Among 9 crystals of space group P4/mmm that contain rhodium, one with a Young's modulus of 187.02 GPa within 8.00 GPa is sought. The calculations use PBEsol in GPAW 26.7.0, one candidate at a time. Earlier calculations already provide formation energy for all candidates, summarised in this table.

| candidate | formation energy (eV/atom) |
|---|---|
| TiAl2Rh | -0.6326 |
| Al2Rh | -0.6698 |
| TaRh | -0.4744 |
| Fe2CoRh | -0.0018 |
| Al2CuRh | -0.6447 |
| TiAl5Rh | -0.5459 |
| NbCo2Rh | -0.3056 |
| AgRh3 | 0.1316 |
| NbRhIr2 | -0.5988 |

In earlier results for crystals of space group P4/mmm that contain rhodium, formation energy and Young's modulus mostly rise together: a higher formation energy goes with a higher Young's modulus. This guides the choice.

A first calculation on TaRh yields 254.36 GPa.

Too high. Next is Al2CuRh, whose formation energy of -0.6447 eV/atom is lower, with a result of 184.91 GPa.

The search is complete after two runs, since this crystal meets the target.